### Candidates from crystals of space group Pm with a required mean nearest-neighbour distance

Among 12 crystals of space group Pm, one with a mean nearest-neighbour distance of 1.93 Å (tolerance 0.02 Å) is sought. Candidates are calculated one after the other with PBE in VASP.

Known values of the mean atomic mass for the candidates are collected in this table.

| candidate | mean atomic mass (u) |
|---|---|
| Pd3PtSi3Ge | 83.90 |
| La2LuYO6 | 63.77 |
| In2CuAg3Sn2 | 106.78 |
| PdPtSiGe | 100.55 |
| Pt7IrSi6Ge2 | 116.97 |
| TiNbV2O8 | 30.89 |
| Ga3InP4 | 55.99 |
| Ni2Pd4SiGe2 | 79.60 |
| Si3P2N2 | 24.89 |
| Ag5PS4ICl | 71.74 |
| V2NiPtSi4 | 58.50 |
| MgZn3Cd2O6 | 45.10 |

In earlier results for crystals of space group Pm, crystals with a higher mean atomic mass were mostly found to have a larger mean nearest-neighbour distance. This is taken into account when selecting the next candidate.

The first candidate is Ni2Pd4SiGe2, and its mean nearest-neighbour distance comes out as 2.41 Å.

This is too high, so a crystal with a lower mean atomic mass is next: Si3P2N2, whose mean atomic mass is 24.89 u. It gives 1.94 Å.

Si3P2N2 meets the target with 1.94 Å.